## Finding a wanted minimum direct gap among crystals that contain tellurium

Among 14 crystals that contain tellurium, one with a minimum direct gap of 1.993 eV is sought. The tolerance is 0.100 eV. Candidates are calculated one after the other with HSE03 in VASP. The crystal structures were relaxed beforehand with r2SCAN. Known values of the mean atomic mass for the candidates are these.

| candidate | mean atomic mass (u) |
|---|---|
| Cd4TeSe2S (Cm) | 95.91 |
| HgCdTe2 (R3m) | 142.05 |
| Zn4TeSe2S (Cm) | 72.39 |
| ScAgTeS (I2_12_12_1) | 78.12 |
| Pb5TeSe2S2 (I-4m2) | 138.57 |
| ZnHgTeSe (P3m1) | 118.14 |
| In2Ge2Te4S (Cm) | 101.93 |
| Ga2TeS2 (I4_1md) | 66.23 |
| RuTe2 (Pa-3) | 118.76 |
| ZnCdTe2 (R3m) | 108.25 |
| Sc2Ge2Te4S (Cm) | 86.40 |
| Mg4TeSe2S (Cm) | 51.85 |
| YbTe (rock salt) | 150.32 |
| Cd5TeSeS3 (Imm2) | 86.48 |

Earlier results cover crystals that contain tellurium. In them, a smaller minimum direct gap usually accompanies a higher mean atomic mass. That trend guides which candidate comes next.

1. A first calculation for Mg4TeSe2S gives 2.711 eV.
2. That is too high. The next candidate has a higher mean atomic mass. It is ScAgTeS, with a mean atomic mass of 78.12 u. It gives 2.057 eV.

This is the crystal sought. The search is complete.